Matching a desired transverse speed of sound within crystals of four elements

This search goes through 12 crystals of four elements to find a transverse speed of sound of 3.191 km/s within 0.060 km/s. The calculations use MACE-MPA-0 in MACE 0.3.16, one candidate at a time.

The volume per atom of each candidate is known from earlier calculations. The values are listed below.

| candidate | structure | volume per atom (Å³) |
|---|---|---|
| CoNi3PtGe | P3m1 | 12.3 |
| TiCu2AgMo | I4mm | 14.9 |
| MgInAgSe3 | Cm | 28.4 |
| Hf2NbCr2N5 | R3m | 10.4 |
| NaLiTa2Se6 | Cmmm | 24.0 |
| Y2ScInO6 | R3 | 13.7 |
| ZrSi3Ge2N8 | Pm | 12.3 |
| LiMg2InS4 | I-42m | 23.2 |
| YAl6InO12 | P1 | 11.1 |
| MnFe3NiPt3 | P2/m | 13.7 |
| Lu2TaNbO8 | Immm | 13.0 |
| ZrSi2GeO8 | C2 | 17.2 |

Earlier results for crystals of four elements show that those with a larger volume per atom mostly have a lower transverse speed of sound. This guides the choice among the candidates. For MnFe3NiPt3, the first candidate, the transverse speed of sound is 2.507 km/s. The value lies below the target. The next choice is Hf2NbCr2N5, with a smaller volume per atom of 10.4 Å³. It gives 3.317 km/s. A linear estimate from the last two results places the target near a volume per atom of 10.9 Å³. The closest remaining candidate is YAl6InO12, at 11.1 Å³, which gives 4.080 km/s. Contrary to the expected trend, YAl6InO12 lies further from the target. The volume per atom alone does not decide the outcome. Since the value is too high, Lu2TaNbO8 is taken next for its larger volume per atom of 13.0 Å³. The result is 3.203 km/s. This crystal meets the target within the tolerance. The search is complete.